## Search among crystals of space group R-3m for a set mean nearest-neighbour distance

Search among 10 crystals of space group R-3m for a mean nearest-neighbour distance of 2.28 Å, tolerance 0.04 Å. Method: mBEEF in VASP, one candidate per run.

The table lists the known mean atomic mass of each candidate.

```
candidate	mean atomic mass (u)
GeBi2Te2Se2	129
KN3	20
Sn2SeS3	69
Bi	209
Zr2C	65
Nb2V3Mo	72
AgAuO2	84
InCuSe2	84
KInSe2	78
Al4C3	21
```

In earlier results for crystals of space group R-3m, mean atomic mass and mean nearest-neighbour distance mostly rise together. A higher mean atomic mass points to a larger mean nearest-neighbour distance. The next candidate is picked on that basis. Start: Sn2SeS3, with a mean nearest-neighbour distance of 2.60 Å. Above target. Next candidate: Al4C3, whose mean atomic mass is lower at 21 u. Result: 1.95 Å. The last two results, on a straight line, point to a mean atomic mass of about 45 u. Zr2C (65 u) is nearest and gives 2.29 Å. This crystal fits the target 2.28 Å. The search ends here, after three runs.